This search covers 10 crystals of space group P3m1. It seeks an elastic constant C33 of 389 GPa (tolerance 10 GPa) and calculates it with PET-OMAD-S+D3(BJ) in UPET for one candidate at a time.

Candidates and their mean nearest-neighbour distance, known from earlier calculations:

| candidate | mean nearest-neighbour distance (Å) |
|---|---|
| MgBeHgS3 | 2.25 |
| YScAlN3 | 2.19 |
| AlGaIn4P6 | 2.43 |
| Si4SnC5 | 1.90 |
| MgZn2SeS2 | 2.33 |
| In2SbP | 2.59 |
| Mg2ZnCdTe4 | 2.70 |
| W2Mo2TeSe6S | 2.50 |
| MgZnSe2 | 2.45 |
| Zn3Te2S | 2.45 |

Guide for crystals of space group P3m1, from earlier results: a larger mean nearest-neighbour distance mostly comes with a lower elastic constant C33. First: MgZnSe2, with an elastic constant C33 of 97 GPa. Too low, so next is Si4SnC5, with its smaller mean nearest-neighbour distance (1.90 Å). It comes out at 500 GPa. That is too high, so a crystal with a larger mean nearest-neighbour distance is next: YScAlN3, at 2.19 Å. It gives 429 GPa. Joining the last two results by a straight line points to a mean nearest-neighbour distance of about 2.35 Å. Among the rest, MgZn2SeS2, at 2.33 Å, is closest. Its result is 119 GPa. On a straight line through the last two points, the target lies near a mean nearest-neighbour distance of 2.21 Å. MgBeHgS3 (2.25 Å) is nearest and yields 141 GPa. No match found. The expected mean nearest-neighbour distance runs from 2.19 Å to 2.25 Å, based on the results so far and the search rule. No untried candidate lies in this interval. The nearest result was that of YScAlN3, at 429 GPa.